## Finding the strain along [110] under uniaxial stress at which CdHgS2 (P-4m2) reaches a target volume per atom

The question here is at which strain along [110] under uniaxial stress the volume per atom of CdHgS2 (P-4m2) reaches 25.216 Å³, within 0.007 Å³. Calculations with PBEsol in VASP are used to answer it. Only the settings -2, -1, 0, +1 and +2 % were available for the runs.

First, 0 % is tried, giving 25.156 Å³.

It is known that stretching a crystal usually gives it more volume. With the present value too low, the next run therefore uses +2 %, which yields 25.221 Å³.

This is within the tolerance, so the search ends here.

Between the runs, interpolation places exactly 25.216 Å³ at about +1.85 %.